Matching a target mean nearest-neighbour distance in HfTiNi2O6 (R3) by varying the biaxial strain in the (0001) plane

The mean nearest-neighbour distance of HfTiNi2O6 (R3) is to be brought to 1.973 Å, within 0.001 Å. The required biaxial strain in the (0001) plane is found by runs with r2SCAN, done in VASP. Only the settings -1.6, -0.8, 0, +0.8 and +1.6 % are available for runs.

A first run at -0.8 % gives 1.959 Å. The present value is too low. The side to search is set by a known relation: stretching a crystal usually moves its atoms apart. Accordingly 0 % is used. It yields 1.965 Å. From a linear estimate, the target is expected near +1.07 %. So +0.8 % is used, as the closest setting. The result is 1.973 Å. The result is close enough to 1.973 Å, and the search is complete.